Which of 9 crystals of space group Pmmm has a mean nearest-neighbour distance of 3.12 Å, within 0.04 Å? The mean nearest-neighbour distance is calculated with PET-MAD-S 1.6+D3(BJ) in UPET 0.3.1 for one candidate at a time. Already known for each candidate is the mean atomic mass, given in the following table.

| candidate | mean atomic mass (u) |
|---|---|
| Rb2SrSnIBr5 | 90.37 |
| K2SnPbICl5 | 70.83 |
| Sc3InN4 | 38.21 |
| Cs2SnPbICl5 | 89.59 |
| HfSi2SnO8 | 40.11 |
| SiGeSn2O8 | 38.84 |
| YScAlN3 | 33.81 |
| YScInN3 | 48.45 |
| YScGaN3 | 40.93 |

The choice is guided by earlier results for crystals of space group Pmmm: in these, a higher mean atomic mass mostly comes with a larger mean nearest-neighbour distance.

For SiGeSn2O8, the first candidate, the result is 1.90 Å. With the result below the target, Rb2SrSnIBr5 is chosen for its higher mean atomic mass of 90.37 u. It gives 3.14 Å. Since this is within the tolerance of the target value, this crystal is the one that was looked for, found after two runs.